We determine at what biaxial strain in the (001) plane the strain normal to the plane of TiNb2Re (P2/m) comes to −1.225 % within a tolerance of 0.300 %. The calculations are carried out with PBEsol in the unnamed code. Runs are available at -2.4, -1.2, +1.2 and +2.4 % and at no other setting.

We begin at −2.4 %, where the calculation yields 3.019 %. As the current result is too high and a crystal that is stretched in a plane usually gets thinner across it, the search continues on the side this indicates, with −1.2 %. That run gives 1.361 %. A straight line through the last two runs reaches the target at about +0.7 %. The nearest available setting is +1.2 %, and there the calculation gives −1.113 %. The target of −1.225 % is thus met within the tolerance, which concludes the search.